The aim here is to find the strain along [100] under uniaxial stress at which Hf2Ta3WC6 (C2) has a density of 14.02 g/cm³, within 0.01 g/cm³. The density was calculated with PBE in GPAW. Runs could be performed only at -2, -1, 0, +1 and +2 %.

The first run, at 0 %, gives 13.94 g/cm³. At this point the value is too low. It is known that stretching a crystal usually lowers its density. Following this, we chose -2 %, which gives 14.09 g/cm³. A straight line through the last two runs reaches the target at about -1.1 %. The nearest available setting is -1 %, which gives 14.02 g/cm³. The result falls within the tolerance, which completes the search after three runs.